We search 11 sheets that contain selenium for a minimum direct gap of 0.421 eV, within 0.050 eV. One candidate is calculated at a time, with PBE+D3(BJ) in the unnamed code.

Below is the mean nearest-neighbour distance for each candidate. These values come from earlier calculations.

```json
[
  {"candidate": "ZrHf2Se4S2", "form": "single layer", "mean nearest-neighbour distance (Å)": 2.601},
  {"candidate": "In6Se5S", "form": "single layer", "mean nearest-neighbour distance (Å)": 2.630},
  {"candidate": "Hf2Se3S", "form": "2 layers", "mean nearest-neighbour distance (Å)": 2.614},
  {"candidate": "GaSe", "form": "parallel, Se over Se", "mean nearest-neighbour distance (Å)": 2.460},
  {"candidate": "Hf4Se3S5", "form": "3 layers", "mean nearest-neighbour distance (Å)": 2.568},
  {"candidate": "MoTeSe", "form": "single layer", "mean nearest-neighbour distance (Å)": 2.607},
  {"candidate": "Sb4Se3S3", "form": "2 layers", "mean nearest-neighbour distance (Å)": 2.724},
  {"candidate": "Sb4Te2SeS3", "form": "3 layers", "mean nearest-neighbour distance (Å)": 2.782},
  {"candidate": "Mo3Se5S", "form": "single layer", "mean nearest-neighbour distance (Å)": 2.485},
  {"candidate": "PtSnSe4", "form": "3 layers", "mean nearest-neighbour distance (Å)": 2.561},
  {"candidate": "Al2SeS", "form": "2 layers", "mean nearest-neighbour distance (Å)": 2.383}
]
```

For sheets that contain selenium, earlier results link the two properties. Those with a larger mean nearest-neighbour distance mostly have a smaller minimum direct gap. The next candidate is chosen on this basis.

We start with Al2SeS. It gives 2.544 eV. Too high. We pick a candidate with a larger mean nearest-neighbour distance, Sb4Se3S3 (2.724 Å). The result is 0.402 eV. This crystal meets the target of 0.421 eV. The search ends here.